**Transverse speed of sound across crystals that contain sodium: finding a suitable candidate**

Among 13 crystals that contain sodium, we want the one whose transverse speed of sound lies within 0.080 km/s of 1.876 km/s. We calculate the transverse speed of sound for one candidate at a time with PET-MAD-S 1.6, using UPET 0.3.1.

Previous calculations provide the mean nearest-neighbour distance for every candidate:

| candidate | structure | mean nearest-neighbour distance (Å) |
|---|---|---|
| NaAsTeSe | R3m | 2.848 |
| Na3Sc3Ag6As4P2 | P321 | 2.693 |
| NaScAg2P2 | P-62m | 2.661 |
| Na2SbPN4 | I-4 | 1.892 |
| NaAgCl2 | R-3m | 2.797 |
| NaSnN | P6_3mc | 2.292 |
| NaAuTe | P6_3/mmc | 2.941 |
| NaSc2AgTeSe3 | Pmmm | 2.824 |
| Na6ZnCd2 | C2/m | 2.992 |
| Na2Zr3Cl8 | R3m | 2.654 |
| NaScAg2AsP | P321 | 2.684 |
| Na2HF | P4/mmm | 2.323 |
| NaSn3 | Cu3Au type | 3.329 |

For crystals that contain sodium, previous results indicate that the transverse speed of sound mostly falls as the mean nearest-neighbour distance rises: a larger mean nearest-neighbour distance tends to mean a lower transverse speed of sound. The choice of candidate follows this trend. First up is Na2SbPN4, with a calculated transverse speed of sound of 3.607 km/s. Since the value is too high, the next choice is Na3Sc3Ag6As4P2, whose mean nearest-neighbour distance of 2.693 Å is larger. It yields 2.323 km/s. The last two results, joined by a straight line, indicate a mean nearest-neighbour distance of about 2.972 Å. The next candidate is therefore Na6ZnCd2, whose mean nearest-neighbour distance of 2.992 Å is closest, and the calculation gives 1.565 km/s. A straight line through the last two results suggests a mean nearest-neighbour distance near 2.869 Å. NaAsTeSe, at 2.848 Å, is the nearest remaining candidate and yields 1.667 km/s. Too low. We move to a crystal with a smaller mean nearest-neighbour distance, namely NaAgCl2 (2.797 Å), which gives 1.730 km/s. Where this leaves us: the wanted crystal should have a mean nearest-neighbour distance no lower than 2.693 Å and no higher than 2.797 Å. No candidate left untried meets that condition, so the search is closed after five runs. The best result was 1.730 km/s, obtained for NaAgCl2.